We look for a crystal among 9 crystals that contain lead with a longitudinal speed of sound of 4.403 km/s. A deviation of up to 0.050 km/s is accepted. Each candidate is calculated separately with UPET 0.3.1 at the PET-OMAD-S level. Earlier calculations cover the volume per atom of each candidate. The values are collected in this table.

| candidate | structure | volume per atom (Å³) |
|---|---|---|
| Sn3PbSe4 | Pm-3m | 26.8 |
| Si3Ge3PbC | P3m1 | 20.5 |
| Sc3AlPb | Pm-3m | 25.9 |
| Sn2Pb2TeSe3 | P4/mmm | 28.8 |
| Pb2HN | R-3m | 17.2 |
| SnPb4Te2Se3 | Cm | 29.9 |
| Zn2SnPbSb2As2 | P1 | 28.5 |
| Ge2Pb | P-3m1 | 28.6 |
| Ge4SnPb4C | R3m | 28.3 |

In earlier results for crystals that contain lead, candidates whose volume per atom is larger mostly have a longitudinal speed of sound that is lower. We rely on this when choosing.

1. First up is Sn2Pb2TeSe3, with a longitudinal speed of sound of 3.302 km/s.
2. The value falls short. Si3Ge3PbC has a smaller volume per atom, namely 20.5 Å³. We calculate it and get 5.071 km/s.
3. The result is above the target. The next candidate should have a larger volume per atom. We take Sc3AlPb, whose volume per atom is 25.9 Å³, and get 4.418 km/s.

This crystal meets the target of 4.403 km/s within the tolerance. We stop here, after three runs.